**Finding the biaxial strain in the (0001) plane at which AlGa2Sb3 (P3m1) attains a target volume per atom**

I searched for the biaxial strain in the (0001) plane at which the calculated volume per atom of AlGa2Sb3 (P3m1) equals 29.0 Å³ within 0.1 Å³. All runs used PET-OMAD-S in UPET 0.3.1. I could run the calculations only at the following settings: -1.6, -0.8, 0, +0.8 and +1.6 %.

I began at −1.6 %, which gave 28.0 Å³. It is known that stretching a crystal usually gives it more volume. Because the current value was too low, this pointed to −0.8 % as the next setting, and the run there gave 28.4 Å³. Going further in the same direction, to 0 %, gave 28.7 Å³. According to a linear estimate, the target lies at about +0.80 %. The run at +0.8 %, as close to this as the settings allow, gave 29.1 Å³. This falls within the tolerance, and the search was complete.